Finding the share of O replaced by As that gives Y2O3 (P-3m1) the distance to the site's neighbours we want

The question here is simple: which share of O replaced by As gives Y2O3 (P-3m1) a distance to the site's neighbours of 2.773 Å, to within 0.020 Å? We answer it step by step with r2SCAN calculations in the unnamed code. Each calculation has to use one of the settings listed here: 0, 3.7, 5.56 and 11.11 %.

At 3.7 %, the first run comes out at 2.668 Å. The value is too low, but with only one run we do not yet know which direction to take. A second run at 5.56 % gives 2.719 Å. We moved in the right direction, but not by enough. The next run is further on, at 11.11 %, and gives 2.769 Å. The result is close enough to the target value of 2.773 Å, so no further runs are needed.